For 13 crystals of four elements, the formation energy is calculated successively with r2SCAN in VASP until one is found with a value of −2.2951 eV/atom, within 0.1000 eV/atom.

Previous calculations have established the mean nearest-neighbour distance of each candidate, and these values are summarized in the table.

```
candidate    structure  mean nearest-neighbour distance (Å)
Mg3ZnSn2O8        R-3m                                 2.00
K3AuSi3Ge       Pmn2_1                                 2.76
CaSc2HfO6       P4/mmm                                 2.12
Pd4Ge2SnPb          Pm                                 2.59
FeNi4Pd2Pt        P4mm                                 2.52
LaYAl2O6           R32                                 1.99
ZnPb2Te2Se        P3m1                                 2.87
SiGeSn2O8         Cmm2                                 1.87
TaW2MoC4          Amm2                                 2.21
BeSn2Pb2Te5       P4mm                                 2.97
AlGaCu2O4         Imm2                                 1.88
Ti3Ta2NbC6        P2/m                                 2.17
KAlGeO4           P31c                                 1.91
```

Among crystals of four elements, previous calculations indicate that a larger mean nearest-neighbour distance generally accompanies a higher formation energy. The search is directed accordingly.

1. The first candidate is KAlGeO4, and its formation energy comes out at −2.5063 eV/atom.
2. Since the value falls short of the target, the search turns to a crystal with a larger mean nearest-neighbour distance, namely LaYAl2O6 (1.99 Å). The result is −3.6643 eV/atom.
3. The result for LaYAl2O6 moved away from the target, contrary to the rule of thumb, which shows that the mean nearest-neighbour distance does not determine the outcome alone. The search continues nonetheless. Since the value falls short of the target, the search turns to a crystal with a larger mean nearest-neighbour distance, namely FeNi4Pd2Pt (2.52 Å). The result is −0.0716 eV/atom.
4. Because this value is above the target, the next calculation concerns Mg3ZnSn2O8, whose mean nearest-neighbour distance is smaller, at 2.00 Å. It returns −2.3066 eV/atom.

The value lies within the tolerance of the target, and the crystal sought has been identified after four runs.